The aim is to find the volume per atom at which the pressure of TiSn (rock salt) reaches -1.5 GPa, to within 0.3 GPa. This is determined from calculations with PBE in VASP 6.6.1. Results can only be obtained for 20.824, 21.086, 21.317, 21.965, 21.987 and 22.404 Å³.

The first run, at 20.824 Å³, gives 5.0 GPa. At this stage the result is too high. It is known that a smaller volume means a higher pressure, so the search moved to 21.965 Å³, which gave 0.0 GPa. A straight line through the last two runs reaches the target at about 22.307 Å³. The nearest available setting is 22.404 Å³, which gives -1.6 GPa. As this is within the tolerance around the target, the search ends.